Finding the biaxial strain in the (001) plane that gives Ba2LaTaO6 (C2/m) a chosen volume per atom

Using PBEsol in VASP, I searched for the biaxial strain in the (001) plane at which Ba2LaTaO6 (C2/m) has a volume per atom of 15.68 Å³, with a tolerance of 0.03 Å³. Because the available runs cover just -2, -1, 0, +1 and +2 %, the question can only be answered to the resolution of these settings.

At 0 %, the first calculation gives 15.99 Å³. It is known that stretching a crystal usually gives it more volume. As the result up to this point was too high, this pointed towards -2 %, which gave 15.67 Å³.

This lies close enough to the target of 15.68 Å³, and the search was therefore stopped after two runs. If the runs are interpolated, a value of exactly 15.68 Å³ would occur at roughly -1.94 %.